The question is which pressure gives CaSiO3 (cubic perovskite) a minimum direct gap of 5.99 eV, within 0.03 eV. It is answered by calculations with LDA, carried out in ABINIT. Calculations are available only at the following settings: 0, 3, 6 and 9 GPa.

The first run, at 0 GPa, gives 5.55 eV. The search proceeds to 6 GPa and obtains 5.90 eV. This follows from the first run, made at the edge of the range, having returned too low a value, which left only one side to explore. Continuing in the same direction, the next run is made at 9 GPa, and gives 6.05 eV. Between the adjacent settings 6 GPa and 9 GPa the result passes through the target of 5.99 eV, but neither value is within the tolerance, so no setting is found. Of the two, 9 GPa comes closest, at 6.05 eV. By linear interpolation the target corresponds to approximately 7.8 GPa.